## Setting the biaxial strain in the (0001) plane so that MgZnCdO3 (P3m1) has the required maximum zone-centre phonon frequency without LO shift

Find the biaxial strain in the (0001) plane that brings the maximum zone-centre phonon frequency without LO shift of MgZnCdO3 (P3m1) to 563.22 cm⁻¹ within 0.80 cm⁻¹. Calculations use MACE-MPA-0 in MACE. The runs are restricted to -0.5, 0, +0.5 and +1 %, and no other settings are available.

A first calculation at +1 % yields 557.59 cm⁻¹.
Since the first run was already at an end of the range and came out too low, all remaining settings lie on one side. +0.5 % is next and gives 562.78 cm⁻¹.
This falls within the tolerance, which ends the search.